At which biaxial strain in the (0001) plane does the mean nearest-neighbour distance of TaCuS2 (P6_3mc) reach 2.3059 Å, within 0.0008 Å? This is answered with PBE calculations in Quantum ESPRESSO. The accessible settings are limited to -3, -1.5, 0, +1.5 and +3 %, and no intermediate values can be run.

At 0 %, the first run gives 2.3098 Å. So far the result is too high, and stretching a crystal usually moves its atoms apart. This points to -3 % as the next setting, which yields 2.3060 Å. This is within the tolerance of the target, and the search ends.